**Finding the share of In replaced by Al that gives In2SbP (Cm) a set lattice parameter a**

At which share of In replaced by Al does the lattice parameter a of In2SbP (Cm) come to 13.9633 Å, within 0.0500 Å? We find out with PBE in the unnamed code. Our data set gives results at 0, 25, 50, 75 and 100 % only.

The search starts at 0 %, with a result of 14.7215 Å.

The first run used a setting at one end of the range and gave a value that is too high. Only settings on one side remain. The next run therefore uses 25 %, which gives 14.4972 Å.

A straight line through the last two runs reaches the target at about 85 %. The nearest available setting is 75 %. It gives 13.9798 Å.

The result is within the tolerance, so no further run is needed.